The Young's modulus of InN (wurtzite) was to be brought to 205 GPa, within 6 GPa, by choosing the share of In replaced by Ga. Each run used PET-OMAD-S in UPET. Runs were possible only at 0, 25, 50, 75 and 100 %.

A first calculation at 0 % returned 129 GPa. An initial value below the target, obtained at the limit of the range, left settings on only one side to try. Next was 50 %: 183 GPa.

The last two results, joined by a straight line, pointed to about 70 %. The nearest setting was 75 %, which gave 209 GPa. That met the target of 205 GPa within the tolerance, which closed the search.

All runs described above are listed below in the order in which they were made.

```
share replaced (%)  Young's modulus (GPa)
0                                     129
50                                    183
75                                    209
```